### Search among crystals that contain lutetium for a target formation energy

Among 12 crystals that contain lutetium, one with a formation energy of -2.79 eV/atom, within 0.10 eV/atom, is sought. The formation energy is calculated for one candidate after another with SevenNet-l3i5 in SevenNet. For every candidate, the mean atomic mass is already available, as listed below.

```
candidate           mean atomic mass (u)
Lu2MgS4 (spinel)                      72
Gd2LuScO6 (P2_1/c)                    63
LuGa2InO6 (Cm)                        53
LuScAlBiO6 (R3)                       55
LaLuYScO6 (R3)                        54
NaLuPd6O8 (Pm-3)                      60
LuAl2GaO6 (R3)                        39
LuY (WC type)                        132
Lu2YF9 (P-3m1)                        51
CsRbLu2Se4 (P1)                      111
LuYIr6BC3 (P-6m2)                    122
KLuSn2O6 (Amm2)                       55
```

Among crystals that contain lutetium, a higher formation energy is mostly seen where the mean atomic mass is higher, according to earlier results. This guides the selection.

1. A formation energy of -1.09 eV/atom is obtained for the first candidate, NaLuPd6O8.
2. The result exceeds the target, and a candidate with a lower mean atomic mass is therefore chosen, namely LuAl2GaO6 (39 u). It yields -2.83 eV/atom.

The target value of -2.79 eV/atom is reached with this crystal, after two runs in total.